Finding the biaxial strain in the (0001) plane at which Zn2GaInO5 (P6_3/mmc) reaches a target density

At which biaxial strain in the (0001) plane the density of Zn2GaInO5 (P6_3/mmc) comes to 6.091 g/cm³, within 0.010 g/cm³, is settled here by calculations with PBEsol in VASP 6.6.1. Only the settings -1.5, 0, +1.5 and +3 % were available for the runs.

With 0 % as the first setting, the result is 6.190 g/cm³. It is known that stretching a crystal usually lowers its density. With the present value too high, the next run therefore uses +1.5 %, which yields 6.093 g/cm³. With this value inside the tolerance, the search is complete after two runs.